For Al2Co4Si3Ge (Cm), I look for the pressure at which the lattice parameter c comes to 6.6257 Å, within 0.0090 Å, using r2SCAN in VASP. I can run the calculations at 0, 5, 10 and 15 GPa and at no other settings.

I start at 10 GPa and get 6.6713 Å.

At this point the result is too high, and pressure usually shortens the lattice parameters. That points to 15 GPa, and the run there gives 6.6199 Å.

This meets the target 6.6257 Å within the tolerance, so no further runs are needed.

Interpolating between the runs, exactly 6.6257 Å would come at about 14.44 GPa.